Choosing the biaxial strain in the (001) plane that gives Si5Sn (I-4m2) a wanted density

The question is at which biaxial strain in the (001) plane the density of Si5Sn (I-4m2) reaches 3.346 g/cm³, within 0.010 g/cm³. Calculations with r2SCAN in GPAW answer it. The only settings that can be computed are -3, -1.5, 0, +1.5 and +3 %.

A first calculation at 0 % yields 3.213 g/cm³.

The last value was too low. It is known that stretching a crystal usually lowers its density. We therefore try −3 %. With this setting the result is 3.339 g/cm³.

The result lies within the tolerance. The search took two runs in total.